The aim is to identify, among 9 crystals of space group P4mm that contain germanium, a crystal whose Fermi velocity is 4.760 ×10⁵ m/s within 0.100 ×10⁵ m/s. Calculations with PBE in GPAW are performed on one candidate at a time.

Earlier calculations provide the volume per atom of each candidate, as listed in the following table.

<table>
<tr><th>candidate</th><th>volume per atom (Å³)</th></tr>
<tr><td>TiMoGe2</td><td>15.7</td></tr>
<tr><td>FeCoSiGe</td><td>11.6</td></tr>
<tr><td>TiWGe2</td><td>15.8</td></tr>
<tr><td>IrRuSiGe</td><td>13.8</td></tr>
<tr><td>ZnAlGe</td><td>18.2</td></tr>
<tr><td>CoNiSiGe</td><td>12.1</td></tr>
<tr><td>NiPtSiGe</td><td>14.2</td></tr>
<tr><td>CoRuSiGe</td><td>12.6</td></tr>
<tr><td>TiTaGe2</td><td>16.8</td></tr>
</table>

Prior results for crystals of space group P4mm that contain germanium suggest that the Fermi velocity is mostly higher where the volume per atom is larger, and the search makes use of this relation.

The first candidate is ZnAlGe, and its Fermi velocity comes out at 9.991 ×10⁵ m/s. Since the value exceeds the target, the search turns to a crystal with a smaller volume per atom, namely CoRuSiGe (12.6 Å³). The result is 3.484 ×10⁵ m/s. According to a straight line through the two most recent results, the target corresponds to a volume per atom of about 13.7 Å³. The candidate closest to this value is IrRuSiGe, with 13.8 Å³, and it produces 4.729 ×10⁵ m/s. The result matches the target of 4.760 ×10⁵ m/s, so this crystal is the one sought, found after three runs.